**Selection of a crystal by minimum direct gap from crystals of space group P2/m that contain chlorine**

One candidate at a time, LDA calculations in FLEUR give the minimum direct gap of 8 crystals of space group P2/m that contain chlorine, until one reaches 4.584 eV within 0.100 eV. All structures had been relaxed with PBE+D3(BJ) before these calculations.

The mean atomic mass of each candidate is already known:

| candidate | mean atomic mass (u) |
|---|---|
| CaZnCl4 | 41 |
| AlCuCl4 | 39 |
| GaCuCl4 | 46 |
| CaMgCl4 | 34 |
| ZnCdCl4 | 53 |
| YCuCl4 | 49 |
| InCuCl4 | 53 |
| ScCuCl4 | 42 |

In crystals of space group P2/m that contain chlorine, earlier results link a higher mean atomic mass mostly to a smaller minimum direct gap. This trend guides which candidate comes next.

The first candidate is AlCuCl4, with a minimum direct gap of 1.754 eV. The value is below the target. A candidate with a lower mean atomic mass, CaMgCl4 at 34 u, gives 4.609 eV. The result is within tolerance, and the search ends with this crystal after two runs.